Matching a wanted longitudinal speed of sound within crystals that contain zinc: a computational search

Among 12 crystals that contain zinc, we look for a longitudinal speed of sound of 3.47 km/s, allowing 0.10 km/s. Candidates are calculated one after another with PBEsol in the unnamed plane-wave code.

For all candidates, the mean atomic mass is known in advance:

```
candidate    structure  mean atomic mass (u)
ZrTi2Zn3N6        P31m                  38.9
K2ZnCdP2         P-6m2                  53.0
HgZnTe2         P6_3mc                 130.3
HfZnGa2N4        I-42m                  54.9
ZnCd5SeS5         P31m                  72.2
Zn3Be2CdTe6         P1                  91.0
Zn2SeS           P-4m2                  60.4
Zn5CdTe5S         P3m1                  92.4
ZnHgSe2         Pna2_1                 106.0
Zn4Si3GeO12         R3                  30.5
Zn2AlAgSe3S         Cm                  66.8
HfZn2Al         P4/mmm                  84.1
```

For crystals that contain zinc, earlier results suggest that the longitudinal speed of sound is mostly lower where the mean atomic mass is higher, and the search follows this trend.

The first candidate is Zn5CdTe5S, with a longitudinal speed of sound of 3.74 km/s.

To bring the value down, the search moves to a higher mean atomic mass and takes ZnHgSe2 (106.0 u), which gives 3.47 km/s.

This crystal is the one we were looking for, and the search ends here after two runs.